### Finding the strain along [001] under uniaxial stress that gives AlCu2Ag (Imm2) a target mean nearest-neighbour distance

The question is at which strain along [001] under uniaxial stress the mean nearest-neighbour distance of AlCu2Ag (Imm2) reaches 2.610 Å, within 0.001 Å. I answered it with PET-MAD-S 1.6 calculations in UPET. The choice is limited to -2.4, -1.6, -0.8 and 0 %, so any answer has to be one of those.

The run at −2.4 % is the starting point, and it yields 2.605 Å. At this point the result is too low. The physics helps here: stretching a crystal usually moves its atoms apart. So −0.8 % is the sensible next step, and it returns 2.615 Å. A straight line through the last two runs reaches the target at about −1.60 %. The nearest available setting is −1.6 %, which gives 2.610 Å. The result is within the tolerance around the target, which ends the search after three runs.